Which of the crystals of space group Imm2 that contain phosphorus has the desired minimum direct gap

Among 11 crystals of space group Imm2 that contain phosphorus, the task is to identify a crystal whose minimum direct gap equals 2.07 eV within 0.04 eV. Each candidate in turn is calculated with r2SCAN in GPAW. For each candidate, the volume per atom is already known from earlier calculations. These values are listed below.

| candidate | volume per atom (Å³) |
|---|---|
| AlIn2As2P | 25.44 |
| Al2BAsP2 | 18.13 |
| Al2InAsP2 | 22.88 |
| B3AsP2 | 12.32 |
| Al2InAs2P | 23.78 |
| Ga3As2P | 22.08 |
| GaIn2AsP2 | 24.68 |
| Al2GaAsP2 | 21.33 |
| Al5AsP4 | 21.03 |
| B3As2P | 12.99 |
| AlIn2P3 | 23.83 |

Earlier results suggest a useful rule for crystals of space group Imm2 that contain phosphorus: where the volume per atom is larger, the minimum direct gap is mostly smaller. The search followed this rule in choosing candidates.

1. Starting with Ga3As2P, the calculated minimum direct gap is 1.36 eV.
2. The value falls short of the target, and the search therefore moves to a smaller volume per atom. For B3As2P, with a volume per atom of 12.99 Å³, the result is 2.05 eV.

This value meets the target within the tolerance, so this crystal is the one being looked for.